We want to know at which pressure the product of resistivity and mean free path of HfN (rock salt) comes to 6.150 ×10⁻¹⁶ Ω m², allowing 0.010 ×10⁻¹⁶ Ω m² either way. LDA calculations in VASP will tell us. In this exercise, calculations are limited to 0, 5, 10 and 20 GPa.

We start at 0 GPa and get 6.393 ×10⁻¹⁶ Ω m². With 10 GPa, the next run gives 6.267 ×10⁻¹⁶ Ω m². This is the only direction left, because the first run used the last setting at one end of the range and its value was too high. From a straight line through the last two points, the target should lie near 19.3 GPa. The closest setting we can use is 20 GPa, and there the result is 6.156 ×10⁻¹⁶ Ω m². That meets the target of 6.150 ×10⁻¹⁶ Ω m² within the tolerance, and the search ends.